### TaRh3 (Cu3Au type): the share of Ta replaced by Nb that gives a chosen density

Calculations with r2SCAN in VASP are used to find the share of Ta replaced by Nb that brings the density of TaRh3 (Cu3Au type) to 12.117 g/cm³, within 0.100 g/cm³. Calculations can be done at 0, 25, 50, 75 and 100 % and at no other setting.

The first value, obtained at 0 %, is 14.036 g/cm³.

A value that is too high at the outermost setting leaves a single direction open. The search therefore continues with 25 % and obtains 13.405 g/cm³.

A straight line through the two latest results crosses the target near 76 %. The closest available setting is 75 %, and it yields 12.145 g/cm³.

This is within the tolerance, and the search ends.